We want to find the biaxial strain in the (0001) plane that brings the volume per atom of MgTe (wurtzite) to 36.0 Å³, give or take 0.1 Å³, using revPBE in SIESTA 5.4.2. Runs can be done at -1, -0.5, 0, +0.5 and +1 %, but not at any setting in between or beyond.

The search begins at 0 %, with a result of 35.6 Å³.

The current result is too low. Given that stretching a crystal usually gives it more volume, the setting +1 % is the sensible next step, and it yields 36.0 Å³.

This lies within the tolerance, and we stop here after two runs.